### Finding the uniaxial strain along x at which Ti (hcp) reaches a target shortest interatomic distance

The shortest interatomic distance of Ti (hcp) depends on the uniaxial strain along x. Runs with PBE in the unnamed plane-wave code are used to find where it comes to 2.891 Å, within 0.001 Å. Runs can only be done at -0.43, 0, +4.31 and +5.62 %. Nothing in between is available.

The search begins at +5.62 %, with a result of 2.895 Å. We know that stretching a crystal usually moves its atoms apart. With the value so far too high, the next setting to try is 0 %. It gives 2.880 Å. The linear estimate from the last two runs puts the target near +4.12 %. We run at +4.31 %, the closest setting, and obtain 2.890 Å. That is close enough to the target of 2.891 Å, so the search stops here after three runs.